## Reaching a set lattice parameter c in Sr4ZrTi3O12 (Pmmm) by adjusting the pressure

Which pressure brings the lattice parameter c of Sr4ZrTi3O12 (Pmmm) to 11.1079 Å, give or take 0.0080 Å? The answer comes from rigid-ion Morse calculations in LAMMPS. Results are available for 0, 2, 4 and 6 GPa, and nowhere in between.

The first run, at 0 GPa, gives 11.2045 Å. The value so far is too high. Since pressure usually shortens the lattice parameters, the next run uses 2 GPa, which gives 11.1625 Å. A straight line through the last two runs reaches the target at about 4.6 GPa. The nearest available setting is 4 GPa, which gives 11.1228 Å. Still short of the target, though in the right direction. Going on to 6 GPa gives 11.0852 Å. No setting meets the tolerance. The target of 11.1079 Å lies between the results for 4 GPa and 6 GPa, which are neighbouring settings, but neither is close enough. The closer one is 4 GPa, with 11.1228 Å. A straight line between the two results reaches the target at about 4.8 GPa.